Among 11 lanthanum-doped crystals, we look for one whose maximum gap near the Fermi level comes to 2.7 eV within 0.2 eV, calculating the maximum gap near the Fermi level with PBE in the unnamed plane-wave code for one candidate after another. As a starting point, the following table lists the change in volume per atom for each candidate, as known from earlier calculations.

```
candidate   crystal structure                      defect  change in volume (%)
Y2O3                    P-3m1  La-doped, cell of 45 atoms                   1.2
BaZrO3                 I4/mcm  La-doped, cell of 30 atoms                   4.1
Sr2NiTeO6                I4/m  La-doped, cell of 50 atoms                   0.7
Ba3NaRu2O9           P6_3/mmc  La-doped, cell of 30 atoms                  −2.4
KBa4Sb3O                 Fmmm  La-doped, cell of 36 atoms                  −1.4
Ba2SrZr3O9             P4/mmm  La-doped, cell of 30 atoms                  −0.1
ScTaO4                   C2/c  La-doped, cell of 24 atoms                   5.9
MgZn3O4                    Cm  La-doped, cell of 32 atoms                   5.2
Ba3P4                    Fdd2  La-doped, cell of 28 atoms                  −2.1
BaSrHfTiO6              F-43m  La-doped, cell of 40 atoms                  −0.6
HfO2                   P2_1/c  La-doped, cell of 24 atoms                   5.9
```

The candidates are chosen with a rule drawn from earlier results for lanthanum-doped crystals, in which those with a larger change in volume per atom have mostly shown a larger maximum gap near the Fermi level.

1. The search starts with La-doped KBa4Sb3O, and the result is 0.7 eV.
2. Since the result falls short of the target, we turn to a larger change in volume per atom and take La-doped Y2O3, with 1.2 %, which gives 4.1 eV.
3. Joining the last two results by a straight line suggests a change in volume per atom of about 0.1 % for the target. Among the crystals not yet calculated, La-doped Ba2SrZr3O9, with −0.1 %, lies nearest, and its result is 3.2 eV.
4. A linear estimate through the last two points gives a change in volume per atom of about −0.8 % for the target. The remaining candidate closest to this is La-doped BaSrHfTiO6, with −0.6 %, and the calculation gives 2.7 eV.

This meets the target 2.7 eV within the tolerance, and the search among the crystals concludes after four runs.